In this part we want to find the biaxial strain in the (11-20) plane at which the strain normal to the plane of Cr2FeCoO6 (R3) reaches -1.0 %, within 0.1 %. To answer this we ran calculations with PBEsol in the unnamed plane-wave code. The runs were limited to -1, -0.5, +0.5 and +1 %, so no other settings were available to us.

We started at -0.5 % and got 0.5 %. Since a crystal that is stretched in a plane usually gets thinner across it and our value was too high, it made sense to try +0.5 % next. That run gave -0.5 %. The linear estimate from the last two runs is about +1.00 %. We used +1 %, the nearest available setting, which gives -1.0 %. This meets the target of -1.0 % within the tolerance, which ends the search.